## Target basal-plane lattice thermal conductivity at 300 K search in crystals of two elements

Sought here is a crystal among 10 crystals of two elements with a basal-plane lattice thermal conductivity at 300 K of 97 W/(m K), within 8 W/(m K). Values come from rev-vdW-DF2 in Quantum ESPRESSO 7.5, one candidate at a time.

For guidance, the known mean atomic mass of each candidate appears in the following table.

| candidate | structure | mean atomic mass (u) |
|---|---|---|
| HfSe2 | CdI2 type | 112.14 |
| MgTe | R-3m | 75.95 |
| ZnTe | R-3m | 96.49 |
| SnS2 | CdI2 type | 60.94 |
| InSe | R3m | 96.90 |
| BN | wurtzite | 12.41 |
| BeS | P-3m1 | 20.54 |
| BS | P-3m1 | 21.44 |
| BSe | P-3m1 | 44.89 |
| BTe | P-3m1 | 69.20 |

Among crystals of two elements, earlier results show that a higher mean atomic mass mostly goes with a lower basal-plane lattice thermal conductivity at 300 K, and the choice follows this.

1. Starting with MgTe gives 8 W/(m K).
2. That is too low, so a crystal with a lower mean atomic mass is next: SnS2, whose mean atomic mass is 60.94 u. It gives 13 W/(m K).
3. Too low. Turning to a lower mean atomic mass, the next candidate is BSe (44.89 u), which gives 104 W/(m K).

The search ends here, after three runs: this crystal meets the target, 97 W/(m K).